Using PBEsol in VASP, we look for the biaxial strain in the (001) plane at which Ta3NbO10 (Amm2) has a strain normal to the plane of 0.534 %, give or take 0.100 %. Calculations are only available at the following settings: -1.6, -0.8, +0.8 and +1.6 %.

We start at +0.8 %, which gives -0.553 %. With the value too low at this point, the physics helps: a crystal that is stretched in a plane usually gets thinner across it. Following that, the next setting is -0.8 %, which gave 0.566 %. With that, the result is within the tolerance and the search is done. An interpolation between the runs suggests that exactly 0.534 % corresponds to about -0.754 %.